Which of the crystals that contain strontium reaches the target band gap

The target is a band gap of 3.469 eV, within 0.100 eV, among 9 crystals that contain strontium. We evaluate the candidates singly with vdW-DF-cx in VASP. The structures come from a prior relaxation with r2SCAN. We start from the mean atomic mass, which the table gives for each candidate.

```
candidate	mean atomic mass (u)
BaSrHfSnO6 (Pmmm)	62
BaSr2Ti3O9 (P4/mmm)	40
Sr3HfGeO7 (I4mm)	52
SrPtGe3 (I4mm)	100
SrHfSnPbO6 (Pmmm)	69
SrCa2P2O8 (R-3m)	28
SrZrO3 (I4/mcm)	45
Sr2PdO3 (Immm)	55
SrTa2PbO6 (P4/mmm)	75
```

The choice follows a trend in earlier results for crystals that contain strontium: a higher mean atomic mass usually comes with a smaller band gap.

Our first calculation, on SrPtGe3, returns 0.000 eV. Too low. The next candidate, BaSrHfSnO6, has a lower mean atomic mass (62 u) and yields 3.509 eV. This crystal is the one the search looks for, so it ends here.